The degree of spin polarisation near the Fermi level was to come to 17 %, within 2 %, for one of 13 crystals that contain iridium. The candidates were calculated singly with r2SCAN in VASP. These calculations used structures relaxed previously with PBEsol. The candidates, with their mean atomic mass as already known:

```
candidate	structure	mean atomic mass (u)
Co3IrRu	I4mm	94.0
NiIr	P-3m1	125.5
Co2AgIr	Pmm2	104.5
GdScIr4	F-43m	161.8
CoIr3	Pmmm	158.9
CoIr	R-3m	125.6
Co4PdPt2Ir	P2/m	115.6
CoIr2Ru3	P-3m1	124.4
Co2IrMo	P4/mmm	101.5
Co5Ir	C2/m	81.1
Co2NiIr	P3m1	92.2
NiIr	P3m1	125.5
Al5Cu2IrRu	Pmm2	61.7
```

The candidates were ordered using earlier results for crystals that contain iridium: in those, a higher mean atomic mass mostly meant a lower degree of spin polarisation near the Fermi level. For Co2AgIr, the first candidate, the degree of spin polarisation near the Fermi level came out as 39 %. The result was too high. Next came NiIr (P-3m1), with a higher mean atomic mass of 125.5 u, which gave 16 %. This one fell within the tolerance and was taken as the result of the search for 17 %.